The task is to identify, from 11 crystals of three elements, a crystal whose density equals 6.09 g/cm³ within 0.09 g/cm³. I proceed candidate by candidate, calculating the density with rVV10 in VASP.

The table below gives the mean atomic mass of every candidate, which was known before the search began.

<table>
<tr><th>candidate</th><th>mean atomic mass (u)</th></tr>
<tr><td>Ni2PtSi6 (P-3m1)</td><td>53.4</td></tr>
<tr><td>W2Te3Se (P-6m2)</td><td>138.2</td></tr>
<tr><td>CdAgSb3 (I4mm)</td><td>117.1</td></tr>
<tr><td>B2SbN (P-3m1)</td><td>39.3</td></tr>
<tr><td>SiPbAs2 (R3m)</td><td>96.3</td></tr>
<tr><td>PtSe2O5 (C2/c)</td><td>54.1</td></tr>
<tr><td>GeSnO2 (P4mm)</td><td>55.8</td></tr>
<tr><td>Mo2TeS3 (P3m1)</td><td>69.3</td></tr>
<tr><td>NiH2O2 (P-3m1)</td><td>18.5</td></tr>
<tr><td>Ge2TeS (P4/mmm)</td><td>76.2</td></tr>
<tr><td>Ga4GeTe7 (P-3m1)</td><td>103.7</td></tr>
</table>

For crystals of three elements, previous results indicate that the density is mostly higher when the mean atomic mass is higher. This tells me which candidate to take next. The search starts with Mo2TeS3. Its density is 5.67 g/cm³. The result is below the target. Moving to a higher mean atomic mass, I took Ge2TeS, at 76.2 u, which gives 5.04 g/cm³. Contrary to expectation, Ge2TeS moves the result away from the target. The mean atomic mass is thus only a partial guide, but I keep to the search. Since the value falls short of the target, the next candidate should have a higher mean atomic mass. I chose SiPbAs2 (96.3 u) and obtained 5.35 g/cm³. As the value is too low, I went on to Ga4GeTe7, whose mean atomic mass of 103.7 u is higher. The calculation gives 6.05 g/cm³. With this, I have found the crystal sought. The search took four runs.